The task is to find the pressure at which Ba2LaSbO6 (C2/m) has a density of 6.617 g/cm³, to within 0.030 g/cm³. Each run uses PET-OMat-S in UPET. Runs can only be done at 0, 3, 6 and 12 GPa. Nothing in between is available.

A first run at 0 GPa gives a value of 6.316 g/cm³. We know that pressure raises the density. With the value so far too low, the next setting to try is 6 GPa. It gives 6.617 g/cm³. This lies within the tolerance, and the search ends.